**Finding the biaxial strain in the (0001) plane that gives Mg2Zn2SeS3 (P3m1) a desired strain normal to the plane**

For Mg2Zn2SeS3 (P3m1), the biaxial strain in the (0001) plane is sought at which its strain normal to the plane comes to -1.277 %, within 0.100 %, by means of PBEsol calculations performed with Quantum ESPRESSO. Calculations are available only at -1.6, -0.8, +0.8 and +1.6 %, so the answer can be given only in terms of these settings.

A first calculation at -1.6 % gives a value of 1.262 %.

The present value is too high. Given that a crystal that is stretched in a plane usually gets thinner across it, the appropriate step is towards +0.8 %, and the run at that setting returned -0.646 %.

A linear estimate based on the last two runs puts the target near +1.59 %. Since the closest setting available is +1.6 %, the run is made there, with a result of -1.287 %.

This falls within the tolerance around the target of -1.277 %, so the search closes after three runs.

The runs described above are collected in the table below, in the order in which they were carried out.

| strain (%) | normal strain (%) |
|---|---|
| -1.6 | 1.262 |
| 0.8 | -0.646 |
| 1.6 | -1.287 |